This search asks at which shear strain between [0001] and [11-20] the mean nearest-neighbour distance of MoN (P6_3/mmc) reaches 2.106 Å, within 0.002 Å. HSE12 calculations in the unnamed plane-wave code answer it. A run is possible at 0, +1.5, +3 and +4.5 %, and at no setting in between or beyond.

Starting at 0 %, the calculation gives 2.133 Å.

A value that is too high at the outermost setting leaves only one direction open. The search therefore tries +3 % next and obtains 2.107 Å. The result is close enough to the target, and no further run is needed.